# Finding a crystal with a given Fermi velocity among crystals that contain platinum

Question: which of 10 crystals that contain platinum has a Fermi velocity of 4.0 ×10⁵ m/s, within 0.3 ×10⁵ m/s? The Fermi velocity is calculated for one candidate at a time with SCAN+rVV10 in VASP. Candidates and their mean nearest-neighbour distance from prior calculations:

```
candidate     structure  mean nearest-neighbour distance (Å)
Pt2Si            I4/mmm                                2.441
MgNbPt2          P4/mmm                                2.743
AuPt2            I4/mmm                                2.751
Pt3Ru            P4/mmm                                2.677
AlPt             P4/mmm                                2.623
PtRu             P4/mmm                                2.684
FePt             P4/mmm                                2.655
MnPt3        Cu3Au type                                2.728
Al2Pt      antifluorite                                2.536
AgPt2            I4/mmm                                2.724
```

Earlier results for crystals that contain platinum show that a larger mean nearest-neighbour distance mostly goes with a lower Fermi velocity. This guides the choice of the next candidate.

First run on MgNbPt2: 6.6 ×10⁵ m/s. The result is too high. The next candidate is AuPt2, with a larger mean nearest-neighbour distance of 2.751 Å. It gives 4.0 ×10⁵ m/s. This crystal meets the target within tolerance, found after two runs. End of search.